Here the biaxial strain in the (100) plane is varied until the minimum direct gap of Sr2SnO4 (I4/mmm) comes to 3.5 eV, allowing 0.1 eV either way. Each run is a PBEsol calculation in VASP 6.6.1. Only the following settings can be run: -2, -1, 0, +1 and +2 %.

The first run, at 0 %, gives 3.2 eV. This is too low. One run does not show which direction to move in, so the second run is at −1 %, giving 3.3 eV.

The linear estimate from the last two runs is about −3.0 %. The nearest setting I can use is −2 %, and it gives 3.5 eV. That counts as a match for the target, and the search is finished after three runs.